# Selecting, from crystals that contain oxygen, a crystal of given band gap

The question considered here is which of 10 crystals that contain oxygen reaches a band gap of 3.789 eV to within 0.100 eV. Calculations in VASP 6.6.1 with r2SCAN address it, candidate by candidate. The formation energy of each candidate is known from earlier calculations and is listed in the following table.

```
candidate,formation energy (eV/atom)
GeO2 (Pbcn),-1.8278
LuGaO3 (C2/m),-2.8728
CaSi2O5 (C2/c),-3.1524
ZrHf2MoO8 (P-42m),-3.3698
Mg3Hg2O5 (R-3m),-1.8306
HfSnO4 (P-42_1m),-2.8692
KLaZr2O6 (Amm2),-3.5403
BaSrRu2O6 (Imm2),-2.0615
Y2Tl2S3O (Pm),-1.9627
TiGeO4 (Pnc2),-2.5831
```

Earlier results for crystals that contain oxygen show that those with a higher formation energy mostly have a smaller band gap. This tendency guides the choice of candidates here.

The first candidate is Mg3Hg2O5, with a band gap of 0.728 eV.

Since the result falls short of the target, the next candidate is chosen with a lower formation energy. This is CaSi2O5, with a formation energy of −3.1524 eV/atom, and its calculation yields 5.797 eV.

A straight line through the last two results places the target at a formation energy of about −2.6288 eV/atom. Of the remaining candidates, TiGeO4 comes nearest, with −2.5831 eV/atom, and it gives 2.856 eV.

Drawing a straight line through the two most recent results, the target corresponds to a formation energy of roughly −2.7637 eV/atom. Among the candidates left, HfSnO4, with −2.8692 eV/atom, lies closest, and its calculation gives 3.352 eV.

This value is too low, so a crystal with a lower formation energy is considered next: LuGaO3, whose formation energy is −2.8728 eV/atom. It gives 3.839 eV.

As this value is within the tolerance of the target, the search is concluded, and this crystal is the one sought.